Finding the pressure that gives Al3CoNiCu (Cmcm) the wanted lattice parameter c

We want the pressure at which Al3CoNiCu (Cmcm) has a lattice parameter c of 8.277 Å, within 0.008 Å. The calculations for this are done with PBEsol in the unnamed code. We can only run the calculations at the following settings: 0, 3, 6 and 9 GPa. Values in between are not available.

Our first run is at 0 GPa. It gives 8.377 Å.
The value so far is too high. Since pressure usually shortens the lattice parameters, the next run uses 6 GPa, and it gives 8.272 Å.
Good, that lies within the tolerance of the target value. The search ends here.
Interpolating between the runs, the value would be exactly 8.277 Å at about 5.71 GPa.